Calculations with PBE in VASP are used to find the pressure at which the lattice parameter a of Co3NiSi4 (R3) equals 6.21 Å to within 0.01 Å. Runs can only be made at the following settings: 0, 4, 8 and 12 GPa.

A first run at 0 GPa gives a value of 6.28 Å.

The result so far is too high, and pressure usually shortens the lattice parameters. On that basis the search continues with 4 GPa, which returns 6.24 Å.

By a linear estimate the target lies at about 7.0 GPa. The nearest setting, 8 GPa, is run next and gives 6.21 Å.

This meets the target: at 8 GPa the value is 6.21 Å, after three runs.